Finding the biaxial strain in the (10-10) plane at which TiIn3O6 (R3) reaches a target maximum atomic spin moment

The maximum atomic spin moment of TiIn3O6 (R3) depends on the biaxial strain in the (10-10) plane. Runs with PBE in VASP are used to find where it comes to 0.102 μB, within 0.010 μB. Runs can only be done at -2.4, -1.2, 0, +1.2 and +2.4 %. Nothing in between is available.

A first run at 0 % gives a value of 0.326 μB. With the value too high and no trend from one run, the next calculation at +1.2 % gives 0.270 μB. The target is still ahead in the same direction. At +2.4 %, the result is 0.105 μB. That is close enough to the target of 0.102 μB, so the search stops here after three runs.